Selecting from crystals of space group R-3m on the basis of maximum zone-centre phonon frequency without LO shift

Among 10 crystals of space group R-3m, the aim is to find one with a maximum zone-centre phonon frequency without LO shift of 355.47 cm⁻¹, within 70.00 cm⁻¹, by calculating the maximum zone-centre phonon frequency without LO shift with optB88-vdW in SIESTA 5.4.2 for one candidate after another. The table below summarises the mean nearest-neighbour distance of the candidates, known from earlier calculations.

```
candidate,mean nearest-neighbour distance (Å)
SrCN2,1.604
ZnSiN2,2.012
ZnSnN2,2.266
SrCaF4,2.390
GaInN2,2.233
BaSrF4,2.534
CdCN2,1.543
BaI2,3.469
ZnGeN2,2.116
GeBi2Te4,3.091
```

Since earlier results for crystals of space group R-3m show a larger mean nearest-neighbour distance mostly going with a lower maximum zone-centre phonon frequency without LO shift, the candidates are chosen accordingly.

First comes CdCN2, with a maximum zone-centre phonon frequency without LO shift of 1975.29 cm⁻¹.

Since the result is too high, the next candidate has a larger mean nearest-neighbour distance. This is GeBi2Te4, at 3.091 Å, and it gives 151.08 cm⁻¹.

With the result below the target, BaSrF4 is chosen for its smaller mean nearest-neighbour distance of 2.534 Å. It gives 312.56 cm⁻¹.

The crystal thus meets the target within the tolerance, and the search ended.